Screening crystals that contain tin for a target band gap

Which of 11 crystals that contain tin has a band gap of 1.7 eV, within 0.1 eV? This was determined by calculating the band gap of one candidate at a time in VASP with mBJ. Prior to these calculations, the geometries were relaxed using another method, PBE.

The known values of mean atomic mass for all candidates are given in the following table.

```
candidate     structure  mean atomic mass (u)
SnSO              P2_13                  55.6
SrSn2PbO6        P4/mmm                  62.8
Ba3Ti2SnO9           Cm                  51.4
Mg4SiGe2SnN8         P1                  31.3
GeSnO4               C2                  42.6
Ge3SnTe4           Cmmm                 105.9
TiSi2SnO8          Pmmm                  29.2
Sn8Te3Se3S2        Pmm2                 102.1
MnSnO3              R-3                  44.3
SnPSe3           P2_1/c                  77.3
SrHf2SnO6          Pmm2                  65.9
```

Previous results on crystals that contain tin were used as a guide. For these, a higher mean atomic mass has mostly been accompanied by a smaller band gap.

Starting with Mg4SiGe2SnN8, a value of 3.7 eV is found. This is too high, so a crystal with a higher mean atomic mass is taken next: SrHf2SnO6, with a mean atomic mass of 65.9 u. It gives 3.9 eV. Contrary to the rule of thumb, SrHf2SnO6 moved the result away from the target. Mean atomic mass alone does not decide the outcome, and the search goes on. As the result is above the target, Sn8Te3Se3S2 was chosen next for its higher mean atomic mass (102.1 u). This gives 0.2 eV. This is too low, so a crystal with a lower mean atomic mass is taken next: SnPSe3, with a mean atomic mass of 77.3 u. It gives 1.7 eV. The search therefore stops here, since this is the crystal that was sought.